## Searching crystals of space group I-4 for a target band gap

Which of these 10 crystals of space group I-4 has a band gap of 7.5 eV, within 0.1 eV? The band gap is calculated for one candidate at a time with WC in FLEUR. All structures had been relaxed with PBEsol before these calculations. For guidance, here is the known mean atomic mass of each candidate.

| candidate | mean atomic mass (u) |
|---|---|
| Al2HgS4 | 54.7 |
| Li2AlGaTe4 | 77.6 |
| ZnCdGe2P4 | 55.9 |
| MgCd2HgTe4 | 120.0 |
| Li2LuYF8 | 35.8 |
| Ga2HgS4 | 66.9 |
| TiSnS4 | 49.1 |
| BaSrHfTiO6 | 54.7 |
| ZnInCdCuS4 | 60.5 |
| AlInAg2Te4 | 108.5 |

In earlier results for crystals of space group I-4, the band gap was mostly smaller where the mean atomic mass was higher. This helps decide which candidate to try. We start with MgCd2HgTe4 and get 0.6 eV. That is too low, so next is a crystal with a lower mean atomic mass. This is Li2LuYF8, at 35.8 u, and it gives 7.5 eV. This is the crystal we were looking for, so the search stops here.